Out of 9 crystals of the CsCl type, I looked for one with an elastic constant C12 of 36 GPa, within 4 GPa. Each candidate was calculated in turn using PBE in Quantum ESPRESSO. For each of the candidates, the volume per atom is known from previous calculations. These values are given below.

\begin{tabular}{lr}
\hline
candidate & volume per atom (Å³) \\
\hline
CoGe & 12.6 \\
AlRu & 13.5 \\
YHg & 25.9 \\
InPb & 29.9 \\
FePd & 14.2 \\
LaZn & 26.5 \\
LiIn & 19.6 \\
YZn & 22.8 \\
InNi & 15.6 \\
\hline
\end{tabular}

Among crystals of the CsCl type, previous results show that the elastic constant C12 is mostly lower where the volume per atom is larger, so the choice was guided by the volume per atom. The calculation for YHg, the first candidate, gives 54 GPa. As this is too high, a crystal with a larger volume per atom was needed, and LaZn, at 26.5 Å³, gives 37 GPa. This is close enough to 36 GPa to meet the tolerance, so this crystal is the one that was wanted.